**A search of films with (100) faces by work function**

Among 11 films with (100) faces, I searched for one with a work function of 4.379 eV, within 0.090 eV. The calculations used AM05 in SIESTA 5.4.2, one candidate per run.

Here is the mean nearest-neighbour distance of each candidate, taken from earlier calculations.

```
candidate          crystal structure                     film  mean nearest-neighbour distance (Å)
HfPtSi2(100)                  Pmn2_1                    4.1 Å                                2.495
InNi2Sb(100)                  Pmn2_1                    3.8 Å                                2.487
WMoSi2As2(100)                     –   8 Å, As at the surface                                2.607
Ti3Nb3Se2O10(100)                  –  10 Å, Se at the surface                                2.029
ZnAl4Cu(100)                    I422                    9.3 Å                                2.506
Ti3Nb3S2O10(100)                   –   10 Å, S at the surface                                2.008
MgZn(100)                          –   8 Å, Mg at the surface                                2.739
WO2(100)                      rutile                    7.5 Å                                1.939
La2Bi(100)                    I4/mmm                    4.6 Å                                3.291
WMoSi4(100)                        –   8 Å, Si at the surface                                2.522
Y2AlNi2(100)                    Immm                    8.3 Å                                2.564
```

Earlier results for films with (100) faces show that those with a larger mean nearest-neighbour distance mostly have a smaller work function. I used that to choose among the candidates.

I started with Y2AlNi2(100), which gives 3.117 eV. The value is too low. Next came Ti3Nb3Se2O10(100), with a smaller mean nearest-neighbour distance of 2.029 Å. That gives 5.149 eV. Too high, so I picked HfPtSi2(100), whose mean nearest-neighbour distance is larger at 2.495 Å. Its result is 4.392 eV. That settles it, after three runs in total.